## Crystals that contain titanium screened for a given longitudinal speed of sound

We searched 13 crystals that contain titanium for one with a longitudinal speed of sound of 6.677 km/s, within 0.200 km/s, calculating the longitudinal speed of sound of each candidate in turn with LDA in the unnamed code. Before the search began, we collected the mean nearest-neighbour distance of each candidate from earlier calculations, as shown in the table.

| candidate | structure | mean nearest-neighbour distance (Å) |
|---|---|---|
| TiInN2 | P4/mmm | 2.18 |
| Li8TiO6 | P6_3cm | 1.87 |
| TiN | rock salt | 2.09 |
| TiTaAl2 | C2/m | 2.77 |
| Ba2TiRuO6 | P4/mmm | 2.11 |
| Hf3TiN4 | Pm-3m | 2.21 |
| HfTi3N4 | Pm-3m | 2.13 |
| TiPt3 | Cu3Au type | 2.74 |
| TiSiC2 | P3m1 | 1.92 |
| ScTiN2 | P4/mmm | 2.14 |
| HfTiN2 | P4/mmm | 2.17 |
| Ti2AlMo | Heusler | 2.70 |
| BaLaTi2O6 | Fm-3m | 2.11 |

Among crystals that contain titanium, earlier results indicated that the longitudinal speed of sound was mostly lower where the mean nearest-neighbour distance was larger. The search was guided by this. We started with Ti2AlMo, which gave 6.191 km/s. The result was below the target, and we moved to a smaller mean nearest-neighbour distance with Hf3TiN4 (2.21 Å), which gave 6.662 km/s. This was the crystal in question, found after two runs.